Task: find the strain along [111] under uniaxial stress that brings the volume per atom of PbTe (rock salt) to 33.80 Å³ (tolerance 0.02 Å³). Method: PBEsol, program: the unnamed code. Only the following settings are available for calculation: 0, +1.2, +2.4 and +3.6 %.

At +1.2 %, the first run yields 33.55 Å³. The value so far is too low. Since stretching a crystal usually gives it more volume, the next run uses +2.4 %. It gives 33.68 Å³. A line through the last two points meets the target at about +3.5 %. The run at +3.6 %, the nearest setting, yields 33.80 Å³. This meets the target 33.80 Å³ within the tolerance. The search ends, having taken three runs.